**A search over crystals of space group I4/mmm for a chosen effective hole mass**

We search 10 crystals of space group I4/mmm for an effective hole mass of 1.20 mₑ, allowing a deviation of 0.04 mₑ. The calculations, one candidate at a time, use PBE in VASP 6.6.1.

The table below lists the band gap of every candidate, taken from earlier calculations.

| candidate | band gap (eV) |
|---|---|
| ZnPb2S3 | 0.357 |
| SiPb2O4 | 1.315 |
| Sr3Zr2O7 | 3.203 |
| Bi2SeO2 | 0.396 |
| CsRb3H2Br2 | 2.781 |
| Na4MgTe2Br2 | 0.515 |
| LiAuO | 0.998 |
| Mg4ZnO5 | 2.586 |
| Sr3Hf2O7 | 3.669 |
| Pb5Te4S | 0.489 |

For crystals of space group I4/mmm, earlier results suggest that a larger band gap mostly goes with a larger effective hole mass. This trend helps us decide which candidate to try next.

As a first candidate we take LiAuO, which gives 1.83 mₑ. Because the value is above the target, we look for a smaller band gap and take ZnPb2S3 (0.357 eV). Its result is 0.49 mₑ. A straight line through the last two results puts the target at a band gap of about 0.697 eV. Of the candidates left, Na4MgTe2Br2 is closest, at 0.515 eV. It gives 0.54 mₑ. At this point the search comes to an end without finding the crystal it was meant to find. What we have learned so far, together with the guiding rule, narrows the expected band gap to the range from 0.515 eV to 0.998 eV, but no candidate left untried has a value in that range. Of all the crystals computed, LiAuO came closest, with 1.83 mₑ.